Which of 15 crystals that contain calcium has a formation energy of -1.6437 eV/atom, within 0.1000 eV/atom? The formation energy is calculated with SevenNet-0 in SevenNet, one candidate at a time.

For each candidate, the mean nearest-neighbour distance is known from earlier calculations:

| candidate | structure | mean nearest-neighbour distance (Å) |
|---|---|---|
| CaCu2Te2 | P-3m1 | 2.759 |
| BaCaMgTeO6 | F-43m | 2.142 |
| SrCaTa2O6 | P4/mmm | 2.183 |
| CsCaH3 | cubic perovskite | 2.504 |
| CaBe3O4 | Amm2 | 1.670 |
| SrCaZr2O6 | P4/mmm | 2.258 |
| Ca3Cu2HgO6 | P2/m | 2.080 |
| SrCaZr2O6 | I-42m | 2.201 |
| Ca3PCl3 | Pm-3m | 2.863 |
| Ca4BiSbO | Cmcm | 2.712 |
| CaMgTe4 | P2_1/c | 2.868 |
| CaCu2Sn2 | P4/nmm | 2.750 |
| CaLi4CdSn2 | R-3m | 2.839 |
| Ba2CaZr3O9 | P-3m1 | 2.281 |
| Ca2ZrRuO6 | I4/m | 2.103 |

Among crystals that contain calcium, a larger mean nearest-neighbour distance has mostly gone with a higher formation energy in earlier results, and the search uses this as a guide.

1. For CaLi4CdSn2, the first candidate, the formation energy comes out at -0.4179 eV/atom.
2. Too high. Next is CsCaH3, whose mean nearest-neighbour distance is smaller at 2.504 Å. Result: -0.4197 eV/atom.
3. The result exceeds the target. Moving to a smaller mean nearest-neighbour distance, we take Ca3Cu2HgO6 (2.080 Å), which gives -1.6608 eV/atom.

This is the crystal the search was looking for.